## Finding a crystal with a given mean nearest-neighbour distance among crystals that contain germanium

Our task is to find, among 11 crystals that contain germanium, a crystal with a mean nearest-neighbour distance of 2.59 Å, within 0.03 Å. Each candidate is calculated in turn with SevenNet-l3i5, using SevenNet 0.13.0.

As a guide, the following table gives the known mean atomic mass of each candidate.

<table>
<tr><th>candidate</th><th>structure</th><th>mean atomic mass (u)</th></tr>
<tr><td>CoGe</td><td>P2_13</td><td>66</td></tr>
<tr><td>SmAlGe</td><td>I4_1md</td><td>83</td></tr>
<tr><td>Ge5Te3SeS</td><td>Cm</td><td>86</td></tr>
<tr><td>Si3GeN4O2</td><td>P1</td><td>24</td></tr>
<tr><td>Si2GeSnO8</td><td>P2/m</td><td>31</td></tr>
<tr><td>CoGe3</td><td>P4_2/mnm</td><td>69</td></tr>
<tr><td>RbNaGeF6</td><td>P3m1</td><td>33</td></tr>
<tr><td>Ni7Si2Ge2</td><td>P3m1</td><td>56</td></tr>
<tr><td>GeSn</td><td>F222</td><td>96</td></tr>
<tr><td>BaGeF6</td><td>R-3m</td><td>40</td></tr>
<tr><td>ScTaSiGe</td><td>Pmc2_1</td><td>82</td></tr>
</table>

Within crystals that contain germanium, earlier results show that a larger mean nearest-neighbour distance is mostly found together with a higher mean atomic mass, and we let this guide the choice.

Our first choice is Ge5Te3SeS, for which we obtain 2.67 Å. This is too high, so a crystal with a lower mean atomic mass is chosen next: SmAlGe, with a mean atomic mass of 83 u. It gives 2.70 Å. The result for SmAlGe moved away from the target, against the rule of thumb, so the mean atomic mass is evidently not all that counts. We nevertheless continue the search. Since the result is too high, ScTaSiGe comes next. Its mean atomic mass of 82 u is lower. The calculation gives 2.58 Å. Since this is within the tolerance of the target, this crystal is the one we were looking for.